Searching over the strain along [100] under uniaxial stress for a target density in Ba2LaNbO6 (C2/m)

We look for the strain along [100] under uniaxial stress that brings the density of Ba2LaNbO6 (C2/m) to 6.217 g/cm³, with a tolerance of 0.005 g/cm³, using PET-MAD-S 1.6 calculations in UPET 0.3.1. The runs are restricted to -2, -1, 0, +1 and +2 %, and no other settings can be used.

A first run at 0 % yields 6.191 g/cm³. The current value is too low, and stretching a crystal usually lowers its density. This points towards -2 %, where the result is 6.241 g/cm³.

From a straight line through the two most recent points, the target lies near -1.0 %. At -1 %, the nearest available setting, the result is 6.215 g/cm³. The target of 6.217 g/cm³ is met within the tolerance, and the search ends here.